# Finding the biaxial strain in the (110) plane at which AlSb (zinc blende) reaches a target strain normal to the plane

At which biaxial strain in the (110) plane does the strain normal to the plane of AlSb (zinc blende) come to 0.873 %, within 0.200 %? This is determined with PBE in VASP 6.6.1. The accessible settings are limited to -3, -1.5, +1.5 and +3 %.

We start at +3 %, which gives −1.556 %. As a crystal that is stretched in a plane usually gets thinner across it and the result so far is too low, the search moves to +1.5 %, giving −0.839 %. A straight line through the last two runs reaches the target at about −2.1 %. The nearest available setting, −1.5 %, gives 0.967 %. The target of 0.873 % is thus met within tolerance, after three runs.